Runs with r2SCAN in the unnamed plane-wave code were made to find the strain along [001] under uniaxial stress at which K2TaNbO6 (Cm) had a volume per atom of 12.945 Å³, within 0.006 Å³. The workflow allowed runs at -1, 0, +1 and +2 % and at no other settings.

The first run, at 0 %, gave 12.846 Å³. The current value was too low, and stretching a crystal usually gives it more volume. Accordingly, +1 % was chosen as the next setting. Its run gave 12.886 Å³.

A linear estimate from the last two runs put the target at about +2.5 %, so the next run was made at the nearest available setting, +2 %. It gave 12.944 Å³. This value was accepted as within the tolerance, which ended the search.

The table below lists every run described above, in the order in which it was carried out.

| strain (%) | volume per atom (Å³) |
|---|---|
| 0 | 12.846 |
| 1 | 12.886 |
| 2 | 12.944 |